### Finding the right share of Al replaced by Sn for a chosen mean nearest-neighbour distance in Al2Cu (I4/mcm)

At which share of Al replaced by Sn does the mean nearest-neighbour distance of Al2Cu (I4/mcm) reach 2.7763 Å, within 0.0200 Å? Calculations with optB86b-vdW in VASP 6.6.1 can answer this. Runs were possible at a fixed set of settings only. These were 0, 25, 50, 75 and 100 %.

The first run is at 50 %. It gives 2.6648 Å.

That is too low. One run does not show which way to go, so we try 25 %. It gives 2.6025 Å.

A linear estimate from the last two results points to about 95 %. We run the closest setting, 100 %, and get 2.8466 Å.

A linear estimate puts the target at roughly 78 %. We try 75 %, the nearest setting, and get 2.7700 Å.

That is within the tolerance, and the search ends.

The following table gathers the runs described above, in the order they were done.

| share replaced (%) | mean nearest-neighbour distance (Å) |
|---|---|
| 50 | 2.6648 |
| 25 | 2.6025 |
| 100 | 2.8466 |
| 75 | 2.7700 |